The aim is to find the biaxial strain in the (110) plane at which SiC (zinc blende) has a density of 3.08 g/cm³, to within 0.01 g/cm³. The runs use revPBE+D3 in SIESTA 5.4.2. We can only run the calculations at 0, +1, +2 and +3 %.

The search opens with a run at 0 %, which gives 3.17 g/cm³. Because stretching a crystal usually lowers its density and the current value is too high, the next setting to try is +1 %. This yields 3.12 g/cm³. The linear estimate from the last two runs puts the target near +1.8 %. We run at +2 %, the closest setting available, and get 3.06 g/cm³. No setting meets the tolerance. The target 3.08 g/cm³ falls between +1 % and +2 %, two neighbouring settings, and the closer of the two is +2 % at 3.06 g/cm³. Interpolating linearly between them gives about +1.7 %.